The task: among 8 point defects in crystals that contain gallium, find one with a defect formation energy of 2.5 eV, give or take 0.2 eV. Each candidate is calculated separately with MACE-MPA-0, using MACE. Here is the outward shift of the neighbours of each candidate, taken from earlier calculations.

```
candidate  crystal structure                                                     defect  mean outward shift of neighbours (Å)
MgGa2O4                 Imma                 Ga vacancy (4-fold site), cell of 27 atoms                                   0.2
AlGa7As8                  Cm                 Ga vacancy (site 1 of 5), cell of 31 atoms                                  -0.3
GaIn3As4               P-43m                               Ga vacancy, cell of 31 atoms                                  -0.2
Al6GaBP8               F-43m  B-on-P antisite (next to 3 Al and 1 Ga), cell of 32 atoms                                  -0.2
Sc3AlGaN5                 Cm                 Sc vacancy (site 2 of 3), cell of 29 atoms                                   0.1
Ga4InN5                  R3m                 Ga vacancy (site 4 of 4), cell of 29 atoms                                   0.3
GaInAs2                 P3m1                               Ga vacancy, cell of 35 atoms                                  -0.2
GaAs             zinc blende                               As vacancy, cell of 31 atoms                                  -0.5
```

To choose the next candidate, we use a trend from earlier results for point defects in crystals that contain gallium: where the outward shift of the neighbours is larger, the defect formation energy is mostly higher too. Starting with the As vacancy in GaAs, we get 1.9 eV. Since the result is too low, the Ga vacancy in AlGa7As8 comes next. Its outward shift of the neighbours of -0.3 Å is larger. The calculation gives 2.5 eV. So this crystal is the one we were looking for.